Out of 14 crystals of three elements, the goal is one with a minimum direct gap of 3.85 eV, within 0.10 eV. Candidates are calculated one after another with mBJ in VASP 6.6.1. The crystal structures were relaxed beforehand with r2SCAN, not with the method used for these values.

For each candidate the mean atomic mass is already available:

| candidate | mean atomic mass (u) |
|---|---|
| LaAlO3 (cubic perovskite) | 43 |
| BePbS2 (P3m1) | 70 |
| TlGeI3 (R3m) | 132 |
| Cd3TeSe2 (P6_3mc) | 104 |
| Re2MoSe4 (P1) | 112 |
| PbZrO3 (Pbam) | 69 |
| Pb7SeS6 (C2/m) | 123 |
| CaZrO3 (Cm) | 36 |
| Zn5TeSe4 (I-4m2) | 77 |
| LiNbO3 (R-3c) | 30 |
| Hf3Si3N8 (R3) | 52 |
| Y3Ga4N7 (C2/m) | 46 |
| BiOF (Fddd) | 81 |
| SiPbO3 (cubic perovskite) | 57 |

Earlier results for crystals of three elements show that those with a higher mean atomic mass mostly have a smaller minimum direct gap. That is a useful guide when choosing the next candidate.

Starting with TlGeI3, the result is 1.20 eV. Too low. A lower mean atomic mass should help, so PbZrO3 is next, with a mean atomic mass of 69 u, and it gives 3.79 eV. So this crystal is the one, found after two runs.